### Matching a set volume per atom within a group of crystals of three elements

We look among 10 crystals of three elements for a volume per atom of 19.009 Å³ within 0.500 Å³, calculating one candidate after another with SCAN in VASP 6.6.1.

The mean atomic mass, already known, is listed for each candidate:

```
candidate              mean atomic mass (u)
KHF2 (I4/mcm)                         19.53
VRh2Sn (I4/mmm)                       93.87
TaAl2Cu (P4/mmm)                      74.61
Rb2SnCl6 (Fm-3m)                      55.82
MgZn3O4 (Pmm2)                        35.56
NiPtRu2 (P3m1)                       113.98
InAgO2 (R-3m)                         63.67
ZrPtGe (half-Heusler)                119.64
AlFe2Si (Heusler)                     41.69
Ge2Pb5C3 (P3m1)                      121.73
```

Among crystals of three elements, a higher mean atomic mass has mostly gone with a larger volume per atom in earlier results, and the choice follows this.

Start with VRh2Sn: 14.938 Å³.

The result is too low. Ge2Pb5C3, with the higher mean atomic mass of 121.73 u, follows and gives 23.819 Å³.

A straight line through the last two results puts the target at a mean atomic mass of about 106.64 u. Nearest among those left is NiPtRu2 (113.98 u), which gives 13.099 Å³.

A linear estimate places the target near a mean atomic mass of 118.25 u. Of the remaining candidates, ZrPtGe (119.64 u) is closest and yields 19.144 Å³.

This crystal is therefore the answer, found after four runs.